## Which of the crystals of space group Pm has the target shear modulus?

The aim is to find, among 11 crystals of space group Pm, one whose shear modulus is 21 GPa to within 1 GPa. Each candidate is calculated in turn with PET-OMat-S+D3(BJ), using UPET. Earlier calculations give the volume per atom of each candidate, listed below.

```
candidate      volume per atom (Å³)
Bi4SeS3Cl4                    25.94
Mo4Te3SeS4                    20.65
SiGeSnN4                      12.75
Zn3HgSe4                      24.26
Zn4TeSe2S                     23.13
Mo2TeSe2S                     20.27
AlGaIn2Te2Se2                 29.61
Mg4Zn4TeSe7                   25.00
AlGaSbAs                      25.88
Mg4TeSe2S                     26.43
Hf2TeSeS2                     24.30
```

For crystals of space group Pm, earlier calculations suggest that the volume per atom and the shear modulus tend to move in opposite directions: a larger volume per atom mostly means a lower shear modulus. That guides which candidate to try. We start with AlGaIn2Te2Se2, which gives a shear modulus of 15 GPa. Below the target. Mg4TeSe2S has a smaller volume per atom, 26.43 Å³, and gives 15 GPa. That is too low, so a crystal with a smaller volume per atom is next: Zn3HgSe4, whose volume per atom is 24.26 Å³. It gives 22 GPa. So this is the one, and no further candidates need checking.